## Tuning the lattice parameter a of NiPtSi2 (Pmn2_1) by pressure

For NiPtSi2 (Pmn2_1), the question was at which pressure its lattice parameter a would equal 3.4647 Å, to within 0.0030 Å. Runs with PBEsol in Quantum ESPRESSO 7.5 were made to answer it. Runs were possible at 0, 3, 6, 9 and 12 GPa and at no intermediate or further settings.

The first run, at 0 GPa, gave 3.4954 Å. Because pressure usually shortens the lattice parameters, and the value obtained so far was too high, the appropriate next setting was 6 GPa. It gave 3.4626 Å. That value was close enough to 3.4647 Å, and no further runs were made. In total the search took two runs. According to an interpolation between the runs, exactly 3.4647 Å corresponded to about 5.62 GPa.